Which thickness of a film with (100) faces gives NbMnGe4 (C2/m) a net spin moment per atom of 0.33 μB? A result within 0.01 μB counts as a hit. Runs are made with PBE in the unnamed code. Settings in between cannot be run. The allowed settings are 4.2, 8.4, 12.6 and 16.8 Å.

We begin with 4.2 Å. This gives 0.52 μB. The first run used the setting at one end of the range, and its result was too high. Only settings on one side of it are left. The next run uses 12.6 Å. It gives 0.33 μB. This value is close enough to the target. No further runs are needed.